Which pressure gives TiNi2RuSi8 (P2/m) a volume per atom of 13.746 Å³, within 0.030 Å³? Calculations with r2SCAN in VASP will tell us. Before guessing, remember that the setting can only be 0, 2, 4 and 6 GPa, because those are the runs we are able to do.

We start at 2 GPa and get 14.051 Å³.

We are too high at this point. The physics helps here: pressure lowers the volume per atom. So we move to 4 GPa, and that gives 13.884 Å³.

Put a straight line through the last two results and it crosses the target around 5.7 GPa. The closest setting on offer is 6 GPa, which gives 13.728 Å³.

Close enough to 13.746 Å³, and the search ends after three runs.

Putting it all together, this table has each run in sequence, first to last.

<table>
<tr><th>pressure (GPa)</th><th>volume per atom (Å³)</th></tr>
<tr><td>2</td><td>14.051</td></tr>
<tr><td>4</td><td>13.884</td></tr>
<tr><td>6</td><td>13.728</td></tr>
</table>